Among 13 crystals that contain tin, the task is to find one with a longitudinal speed of sound of 3.59 km/s, within 0.09 km/s. The longitudinal speed of sound is calculated with PBEsol in the unnamed code, one candidate at a time. The table below lists the volume per atom of every candidate, taken from earlier calculations.

| candidate | volume per atom (Å³) |
|---|---|
| NiAuSnSb (P3m1) | 19.5 |
| BaSn2PbO6 (P4/mmm) | 13.8 |
| Ni2CuSn3 (R-3c) | 17.2 |
| Co2AuSn (P4/mmm) | 14.0 |
| ThSn2O6 (P-31m) | 13.8 |
| PdPtSn8 (C222) | 23.5 |
| MgSn2Sb2 (R-3m) | 27.7 |
| ZnSnAsP (Cc) | 23.6 |
| Si3Ge6SnPb2 (P31m) | 25.6 |
| Ti6AlSnC2 (Fm-3m) | 14.5 |
| Ge3SnSe2S6 (P1) | 25.5 |
| MgSn3C4N8 (R-3m) | 14.5 |
| Sn2SeS (R-3m) | 25.0 |

Since earlier results for crystals that contain tin mostly pair a larger volume per atom with a lower longitudinal speed of sound, the volume per atom of each candidate serves as a guide to its longitudinal speed of sound. A first calculation for ThSn2O6 gives a longitudinal speed of sound of 5.80 km/s. This is too high, so the next candidate has a larger volume per atom: ZnSnAsP, whose volume per atom is 23.6 Å³. It gives 4.76 km/s. The result is above the target. We therefore move to a crystal with a larger volume per atom, namely Si3Ge6SnPb2 (25.6 Å³), which gives 4.17 km/s. A straight line through the last two results puts the target at a volume per atom of about 27.6 Å³. Of the candidates left, MgSn2Sb2 comes nearest, at 27.7 Å³, and it gives 3.61 km/s. The result lies within the tolerance, which makes this the crystal the search set out to find.